### Which of the films with (110) faces comes closest to a target ionisation energy

Which of these 8 films with (110) faces has an ionisation energy of 4.400 eV, give or take 0.040 eV? One candidate at a time, PBEsol calculations in VASP answer that.

Here is the band gap for each candidate, taken from earlier calculations:

```
candidate      crystal structure              film  band gap (eV)
SiGe2Sn(110)               I-42d  10.3 Å, H-capped            0.9
LaVN2F2(110)                Imma             5.3 Å            1.7
Ga2AsP(110)                I-42d             9.8 Å            0.7
GeO2(110)                 rutile             6.3 Å            1.8
Si(110)                  diamond   5.8 Å, H-capped            1.4
Si3Ge(110)                  Cmcm  19.0 Å, H-capped            0.6
MgSnAs2(110)               I-42d             4.3 Å            1.3
YSc3InN5(110)               I4mm             4.6 Å            0.8
```

For films with (110) faces, earlier results suggest that a larger band gap usually comes with a higher ionisation energy, so the choice follows that trend.

I began with MgSnAs2(110) and got an ionisation energy of 5.452 eV. That is too high, so a crystal with a smaller band gap comes next: SiGe2Sn(110), whose band gap is 0.9 eV. It gives 4.458 eV. From a linear estimate, the target should be near a band gap of 0.9 eV. Among the remaining crystals, YSc3InN5(110) (0.8 eV) is closest and gives 3.300 eV. After three runs, I have to report no hit. The guiding rule, together with what the runs gave, puts the band gap of the wanted crystal between 0.8 eV and 0.9 eV, with 4.400 eV as the aim. No candidate left untried falls there. Nearest was SiGe2Sn(110), with 4.458 eV.